Among 14 crystals that contain caesium, one with a band gap of 2.91 eV, within 0.10 eV, is sought. Each candidate gets a separate revTPSS calculation in VASP 6.6.1. The crystal structures were relaxed beforehand with PBE.

Known mean atomic masses of the candidates:

| candidate | structure | mean atomic mass (u) |
|---|---|---|
| Cs2TeSe2 | Cmc2_1 | 110.27 |
| Cs2HgPdI6 | I4/mmm | 133.42 |
| Cs2Se3 | Cmc2_1 | 100.55 |
| CsLaCl4 | R-3m | 68.94 |
| CsCaYTe3 | Cmcm | 107.45 |
| Cs4TeSe5 | Cm | 105.41 |
| CsRbHf2Cu2N4 | I-42m | 75.85 |
| CsAuBr3 | I4/mmm | 113.92 |
| Cs3NbO8 | I-42m | 51.64 |
| CsRbKScH6 | F-43m | 30.85 |
| Cs2HgPdCl6 | I4/mmm | 78.55 |
| CsRbCa2Y2Te6 | Amm2 | 103.50 |
| CsTlF3 | Fm-3m | 78.86 |
| Cs2KScH6 | Fm-3m | 35.59 |

Within crystals that contain caesium, earlier results indicate that the band gap is mostly smaller where the mean atomic mass is higher. This guides which candidate comes next.

First calculated is Cs2HgPdCl6: 1.35 eV. A lower mean atomic mass should raise the result, so Cs2KScH6 (35.59 u) follows and gives 3.35 eV. A straight line through the last two results puts the target at a mean atomic mass of about 45.04 u. Of the remaining candidates, Cs3NbO8 comes nearest, at 51.64 u, and gives 2.93 eV. With this result, the crystal sought is found after three runs.